**Electron affinity of Sc2TeS2 (Immm) as a function of thickness of a film with (010) faces**

Which thickness of a film with (010) faces gives Sc2TeS2 (Immm) an electron affinity of 3.908 eV, to within 0.020 eV? Calculations with HSE06 in the unnamed code are used to find out. Consider only 5.1, 7.6, 10.1 and 12.6 Å, since runs at any other setting are not possible here.

At 5.1 Å, the calculation yields 3.502 eV. At the outermost setting the value is too low. The remaining candidates all lie on one side, and the next is 7.6 Å. This run gives 3.813 eV. The change was in the right direction but insufficient. Continuing to 10.1 Å gives 3.853 eV. We proceed further, to 12.6 Å, because the previous step fell short. It gives 3.895 eV. The value is accepted. In total, four runs were made.